Problem: find the biaxial strain in its plane for which the minimum direct gap of Sb2SeS2 (single layer) is 1.18 eV, within 0.01 eV. Method: calculations with PBEsol, carried out in PySCF. The geometry of each crystal was taken from a previous relaxation with r2SCAN. Only the settings -1.5, 0, +1.5 and +3 % are available for the runs, so the answer has to be one of these.

The first run, at +1.5 %, gives 1.00 eV. Since the result is too low and one point alone does not give a direction, a second run follows at -1.5 %. The result is 1.18 eV. The search is therefore complete after two runs, with the result within the tolerance.